Looking for the biaxial strain in the (111) plane that gives TiN (rock salt) the wanted volume per atom

We want the volume per atom of TiN (rock salt) at 9.259 Å³, within 0.010 Å³, and need the biaxial strain in the (111) plane that gets us there. Method: GFN1-xTB, program: tblite. The available settings are limited to 0, +0.8, +1.6 and +2.4 %, and the answer must be sought among these.

Run 1 at 0 % gives 9.175 Å³. With the value too low and knowing that stretching a crystal usually gives it more volume, we step over to +0.8 %. That run gives 9.256 Å³. That matches 9.259 Å³ within the tolerance. Search finished.